The volume per atom of MnGa (P4/mmm) as a function of pressure

For MnGa (P4/mmm), we want the pressure at which its volume per atom equals 12.62 Å³ within 0.04 Å³. Runs with PBE in Quantum ESPRESSO settle this. Only the settings 0, 3, 6 and 9 GPa were available for the calculations.

The search begins at 0 GPa, with a result of 13.40 Å³. The value so far is too high. Since pressure lowers the volume per atom, the next setting should lie on the side that corrects this, so we try 6 GPa, which gives 12.85 Å³.

Drawing a straight line through the last two results, we expect the target at about 8.5 GPa. The nearest setting we can use is 9 GPa. It gives 12.63 Å³. That is close enough to the target of 12.62 Å³, and the search stops after three runs.